We search 9 crystals that contain bromine for a band gap of 3.97 eV, within 0.20 eV, using PBE calculations in FLEUR MaX-R8.1, one candidate after another. Before these calculations, the structures had been relaxed with another method, r2SCAN.

The following table gives the mean atomic mass, which is known in advance for all candidates:

| candidate | structure | mean atomic mass (u) |
|---|---|---|
| K2PbPBr | Cmmm | 79.3 |
| Cs2YAgBr6 | Fm-3m | 94.2 |
| Cs2PbPBr | Cmmm | 116.8 |
| CsCaBr3 | cubic perovskite | 82.5 |
| CsHgIBr2 | P4/mmm | 124.0 |
| Li2BrCl | R-3m | 32.3 |
| InBr | Cmcm | 97.4 |
| NaBr | rock salt | 51.4 |
| KBr | CsCl type | 59.5 |

Among crystals that contain bromine, earlier results show that a higher mean atomic mass mostly goes with a smaller band gap. We use this to choose the next candidate. The first candidate is K2PbPBr, with a band gap of 0.00 eV. The result is too low, so the search moves to a lower mean atomic mass. For Li2BrCl, with 32.3 u, the value is 5.16 eV. From a linear estimate based on the last two results, the target lies near a mean atomic mass of 43.1 u. We take NaBr (51.4 u) and get 4.22 eV. A straight line through the last two results puts the target at a mean atomic mass of about 56.5 u. Among the candidates left, KBr comes nearest (59.5 u), and it gives 4.03 eV. That is within the tolerance, so this crystal is the answer, found after four runs.